### Locating a crystal of specified substitution energy among bismuth-doped crystals

Which of 13 bismuth-doped crystals has a substitution energy of 3.55 eV, within 0.30 eV? The substitution energy is calculated for one candidate at a time with PBEsol in VASP.

For each candidate, the change in volume per atom has already been calculated. The values are as follows.

```
candidate,crystal structure,defect,change in volume (%)
TiO2,P4_2/mnm,"Bi-doped, cell of 24 atoms",5.6
MnCuSb,I-4m2,"Bi-doped, cell of 24 atoms",1.1
Si9Ge,R3m,"Bi-doped, cell of 40 atoms",1.4
La4Sb3,I-43d,"Bi-doped, cell of 28 atoms",0.4
Si5C3,Pm,"Bi-doped, cell of 32 atoms",2.2
GeSn3O8,Immm,"Bi-doped, cell of 24 atoms",3.3
Zr2Hf2N3,R3m,"Bi-doped, cell of 28 atoms",3.0
ZnHgTeSe,R3m,"Bi-doped, cell of 28 atoms",-0.3
La5Sb3,P6_3/mcm,"Bi-doped, cell of 32 atoms",0.4
CdS,wurtzite,"Bi-doped, cell of 36 atoms",2.2
Ti2NbN3,I4/mmm,"Bi-doped, cell of 30 atoms",4.3
K2BaMgP2O8,P-3m1,"Bi-doped, cell of 42 atoms",5.0
NiSb2O4,P4_2/mbc,"Bi-doped, cell of 28 atoms",0.2
```

For bismuth-doped crystals, earlier calculations indicate that the substitution energy is mostly higher where the change in volume per atom is larger. The selection of candidates follows this trend.

The search begins with Bi-doped K2BaMgP2O8, which gives 8.54 eV.

With the result above the target, Bi-doped Si5C3 follows, having a change in volume per atom of 2.2 %, which is smaller. Its result is 3.61 eV.

This crystal meets the target within the tolerance and is the one sought, found after two runs.